This part of the data set asks at which biaxial strain in the (0001) plane the strain normal to the plane of In2SeS (P-6m2) reaches 0.461 %, within 0.100 %. The answer comes from calculations with PBE+D3(BJ) in CP2K 2026.2. The data set contains runs for -1.5, -0.75, +0.75 and +1.5 %, and for no other settings.

The first run, at -1.5 %, gives 1.042 %.

So far the value is too high. It is known that a crystal that is stretched in a plane usually gets thinner across it. This points to +0.75 % as the next setting, and the run there gives -0.477 %.

A linear estimate from the last two runs gives about -0.64 %. The next run is therefore at -0.75 %, the nearest available setting, and the result is 0.454 %.

That lies close enough to the target of 0.461 %, so no further runs are needed.